I want the biaxial strain in the (0001) plane at which ZrHfN2 (P-6m2) has a mean nearest-neighbour distance of 2.262 Å, to within 0.003 Å. The runs are PBE calculations in Quantum ESPRESSO. I can only run the calculations at -1.5, 0, +1.5 and +3 %.

I start at 0 %, which gives 2.280 Å.

Stretching a crystal usually moves its atoms apart. With the current value too high, that points me to -1.5 %, and the run there gives 2.263 Å.

Close enough to 2.262 Å. I stop the search after two runs.